This section concerns the pressure needed for the volume per atom of Al2PBr (R-3m) to reach 18.96 Å³, within a tolerance of 0.03 Å³. I ran LDA calculations in SIESTA 5.4.2 at successive settings. Calculations can be carried out only at the following settings: 0, 0.5, 1, 1.5 and 2 GPa.

The first run, at 0 GPa, gave 19.60 Å³. The value obtained so far was too high. Since pressure lowers the volume per atom, I chose 1 GPa as the next setting, which gave 19.26 Å³. The last two runs, joined by a straight line, point to about 1.88 GPa. At 2 GPa, the closest available setting, I obtained 18.96 Å³. This lies within the tolerance around the target of 18.96 Å³, so I ended the search after three runs.